The aim is to find, among 14 crystals of space group R-3m, one with a volume per atom of 9.4 Å³, within 0.3 Å³. Candidates are calculated one by one with PBE+U in VASP 6.6.1. The candidates and their known mean atomic masses:

| candidate | mean atomic mass (u) |
|---|---|
| Li4Fe3BiO8 | 33.27 |
| Cs2V3AgF12 | 41.92 |
| K2V3TlF12 | 36.85 |
| Li3VNi3O8 | 25.06 |
| K2MnNi3F12 | 29.84 |
| Ba4CrMo2O12 | 51.85 |
| Ba2NiTeO6 | 55.69 |
| Cs2ZrCo3F12 | 42.32 |
| V3Tl2NiO8 | 53.45 |
| Na2Mn3AsO8 | 29.55 |
| Li2Ti3MnO8 | 24.32 |
| Co3Cu2MoO8 | 37.70 |
| Gd2Fe17C3 | 59.09 |
| Li4Ni3TeO8 | 28.71 |

Within crystals of space group R-3m, earlier results indicate that the volume per atom is mostly larger where the mean atomic mass is higher. This guides which candidate comes next.

First calculated is K2V3TlF12: 17.3 Å³. Since the result lies above the target, Li3VNi3O8 comes next, with a lower mean atomic mass of 25.06 u. Its value is 9.6 Å³. The search ends here. This crystal meets the target of 9.4 Å³.